To see at which pressure BaBr2 (Pnma) attains a band gap of 5.170 eV, within 0.020 eV, we run a sequence of calculations with HSE06@PBE in GPAW. The structures used here were not relaxed with the same method. They had been relaxed earlier with PBEsol. It is worth stating the constraint explicitly: the only settings available for runs are 0, 2, 4 and 8 GPa.

Starting at 0 GPa, we find 5.339 eV. With the first run at one end of the range and its value too high, there is only one direction left to search. 4 GPa comes next and yields 5.050 eV. A straight line through the last two runs reaches the target at about 2.3 GPa. The nearest available setting is 2 GPa, and it gives 5.162 eV. The result is close enough to the target of 5.170 eV, and no further runs are needed.